# Picking one of the crystals that contain thallium by its band gap

We want to find, among 8 crystals that contain thallium, one with a band gap of 2.2 eV, give or take 0.2 eV. I calculate the band gap with mBJ in VASP 6.6.1 for one candidate after the other. The crystal structures were relaxed beforehand with a different method, PBE.

We already know the mean atomic mass of all the candidates. They are listed here:

\begin{tabular}{lrr}
\hline
candidate & structure & mean atomic mass (u) \\
\hline
TlBiF4 & P-42\_1m & 82 \\
Cs2GaTlF6 & Fm-3m & 65 \\
Tl2O3 & R-3c & 91 \\
Tl3As5O9 & P31m & 67 \\
Tl6TeO6 & R-3 & 112 \\
InTlCu2Se4 & I-4 & 95 \\
CsTlPb2F6 & R3 & 87 \\
Tl6SeO6 & R-3 & 108 \\
\hline
\end{tabular}

Earlier results for crystals that contain thallium show that those with a higher mean atomic mass mostly have a smaller band gap, so I used that to guide the choice.

First came TlBiF4. Its band gap came out at 5.3 eV. The result lies above the target. The next candidate was Tl6SeO6, with a higher mean atomic mass of 108 u, and it gave 2.2 eV. That matches the target of 2.2 eV within the tolerance, so this is the crystal I was looking for. It took two runs to find it.